Target for this search: an effective electron mass of 1.365 mₑ, within 0.060 mₑ, among 15 crystals of two elements. Candidates are calculated in turn with GLLB-SC in GPAW. All structures come from an earlier relaxation with HSE06+D3. Listed here is minimum direct gap for the candidates, as found in earlier calculations.

| candidate | structure | minimum direct gap (eV) |
|---|---|---|
| Se2C | P4_2/mnm | 3.74 |
| PtS2 | CdI2 type | 1.33 |
| SnS2 | CdI2 type | 3.18 |
| CS2 | P4_2/mnm | 4.78 |
| CO2 | rutile | 11.62 |
| CS2 | rutile | 4.78 |
| Te2C | P4_2/mnm | 2.36 |
| GaSe | P-6m2 | 1.84 |
| Se2C | rutile | 3.74 |
| CO2 | P4_2/mnm | 11.63 |
| MoS2 | P6_3/mmc | 2.15 |
| TiS3 | P2_1/m | 0.72 |
| HfS3 | P2_1/m | 2.08 |
| As2Se3 | C2/m | 1.18 |
| HfSe2 | CdI2 type | 2.22 |

The choice of candidates draws on earlier results for crystals of two elements, in which those with a larger minimum direct gap mostly show a larger effective electron mass.

A first calculation on PtS2 yields 0.315 mₑ. Too low. Next is CS2 (P4_2/mnm), whose minimum direct gap of 4.78 eV is larger, with a result of 1.789 mₑ. Too high. Next is HfS3, whose minimum direct gap of 2.08 eV is smaller, with a result of 0.629 mₑ. Since the result is too low, Se2C (P4_2/mnm) is chosen next for its larger minimum direct gap of 3.74 eV, and it gives 1.399 mₑ. With this result the crystal that was looked for has been found.